### Finding the biaxial strain in the (10-10) plane that gives MnCO3 (R-3c) the desired minimum direct gap

The aim here is to find the biaxial strain in the (10-10) plane at which the minimum direct gap of MnCO3 (R-3c) reaches 3.400 eV within 0.009 eV, using r2SCAN calculations in GPAW. Runs are available at -1, 0, +1 and +2 % and at no other settings, which means the setting in question can only be one of these.

Starting at 0 %, the calculation gives 3.334 eV. Since the value is too low and one run cannot indicate the direction, a second calculation is carried out at +2 %, with a result of 3.424 eV. Drawing a straight line through the two most recent points puts the target at roughly +1.5 %, and the run at +1 %, the nearest available setting, yields 3.379 eV. No available setting met the tolerance. The target 3.400 eV lies between the results for +1 % and +2 %, which are neighbours among the settings, but neither came close enough. The nearer of the two is +1 %, at 3.379 eV, and a straight line between the two results reaches the target at about +1.5 %.